# Identification of a crystal with a prescribed mean nearest-neighbour distance among crystals of space group P4/mmm that contain sulfur

Among 13 crystals of space group P4/mmm that contain sulfur, a crystal with a mean nearest-neighbour distance of 2.801 Å within 0.030 Å is sought. The candidates are calculated one after another with PBE in VASP.

The following table gives the mean atomic mass of every candidate, which is known in advance.

| candidate | mean atomic mass (u) |
|---|---|
| TiSnSO2 | 46.1 |
| Sn4Se3S | 93.0 |
| Zn4Te2SeS | 78.5 |
| Pb4Te2SeS | 149.4 |
| Ge4Se3S | 69.9 |
| Na5CoSO2 | 26.4 |
| HgGeTeS | 108.2 |
| Ga2TeS | 74.8 |
| SrCoSO2 | 42.1 |
| GdTiSO2 | 53.8 |
| MgPbS2 | 73.9 |
| MoS2O9 | 25.3 |
| Pb4Se3S | 137.2 |

Among crystals of space group P4/mmm that contain sulfur, a higher mean atomic mass has been found in earlier results to go mostly with a larger mean nearest-neighbour distance, and the selection was guided accordingly. The search is begun with SrCoSO2, giving 2.209 Å. To raise the result, a crystal with a higher mean atomic mass is selected: Sn4Se3S (93.0 u). Its calculation yields 2.968 Å. From a straight line through the last two points, the target is expected near a mean atomic mass of 81.8 u. Among those remaining, Zn4Te2SeS (78.5 u) is nearest, and its calculation gives 2.678 Å. No further crystal was identified. From the results obtained so far and the rule used to guide the search, the desired crystal is expected to have a mean atomic mass between 78.5 u and 93.0 u, yet none of the remaining candidates falls in this interval. The closest value was found for Zn4Te2SeS, at 2.678 Å.